## Finding the biaxial strain in the (11-20) plane at which AlGaIn2O6 (R3) reaches the wanted band gap

Using PBE+D3 in CP2K, I looked for the biaxial strain in the (11-20) plane that brings the band gap of AlGaIn2O6 (R3) to 2.03 eV, to within 0.01 eV. The relaxation of the structures was done separately, with PBEsol, before these calculations. Keep in mind that we can run it at -0.75, 0, +0.75 and +1.5 %, and at no other setting.

The first run was at 0 %, with a result of 2.16 eV. This is above the target, but a single run doesn't show which way to move. A second run at -0.75 % gave 2.20 eV. The result moved away from the target, so I went to the other side, to +0.75 %, which gave 2.10 eV. A straight line through the last two runs reaches the target at about +1.80 %. The nearest setting available is +1.5 %, which gave 2.03 eV. That meets the target within the tolerance, so there was no need to go further. In all, the search used four runs.

For reference, this is the full list of runs, in the same order as they were carried out.

```
strain (%)	band gap (eV)
0	2.16
-0.75	2.20
0.75	2.10
1.5	2.03
```